**Maximum zone-centre phonon frequency without LO shift among crystals that contain zinc**

Which of 15 crystals that contain zinc has a maximum zone-centre phonon frequency without LO shift of 2046.3 cm⁻¹, within 10.0 cm⁻¹? Candidates are calculated one after another with r2SCAN in the unnamed code. Earlier calculations give the mean nearest-neighbour distance of each candidate, as listed below.

| candidate | structure | mean nearest-neighbour distance (Å) |
|---|---|---|
| K2ZnCdP2 | P-6m2 | 2.7984 |
| Zn3Cd2SeS4 | I-4m2 | 2.4171 |
| VZn3 | Cu3Au type | 2.6731 |
| ZnSnAs2 | P-4m2 | 2.5017 |
| ZnCd2C3N6 | C2/m | 1.4969 |
| Zn2CdSe3 | P3m1 | 2.4840 |
| ZnPb2Se2S | I-4m2 | 2.6698 |
| Zn2TeSe | I-42d | 2.5120 |
| BaZn2As2 | I4/mmm | 2.7401 |
| Zn6SeS5 | P3m1 | 2.3434 |
| SrZn2O3 | Immm | 2.1033 |
| ZnO | P6_3mc | 1.9709 |
| Cu2ZnSnS4 | P-42c | 2.3201 |
| Zn4TeSe2S | P3m1 | 2.4362 |
| ZnNi2Ge | Heusler | 2.4838 |

Among crystals that contain zinc, a larger mean nearest-neighbour distance has mostly gone with a lower maximum zone-centre phonon frequency without LO shift in earlier results, and the search uses this to choose. Zn2CdSe3 comes first. Its maximum zone-centre phonon frequency without LO shift is 238.8 cm⁻¹. Since the result falls short of the target, ZnCd2C3N6 follows, its mean nearest-neighbour distance being smaller at 1.4969 Å. The result is 2049.1 cm⁻¹. The search ends here, since this crystal meets the target of 2046.3 cm⁻¹.